### AlN (rock salt): adjusting strain along [111] under uniaxial stress to reach a wanted maximum zone-centre phonon frequency without LO shift

We want to find the strain along [111] under uniaxial stress at which AlN (rock salt) has a maximum zone-centre phonon frequency without LO shift of 499 cm⁻¹, within 1 cm⁻¹. The runs are done with PBEsol+D3, using SIESTA. The calculations are limited to a fixed set of settings, namely -1, 0, +1 and +2 %, and no values in between are available.

The first calculation is done at 0 %. It gives 489 cm⁻¹.

The result lies below the target, and one run alone does not tell us the direction. At +2 % we get 470 cm⁻¹.

The straight line through the two most recent results crosses the target close to −1.1 %. So we run at −1 %, the nearest setting, and get 499 cm⁻¹.

The result is close enough to the target of 499 cm⁻¹, and no further runs are needed.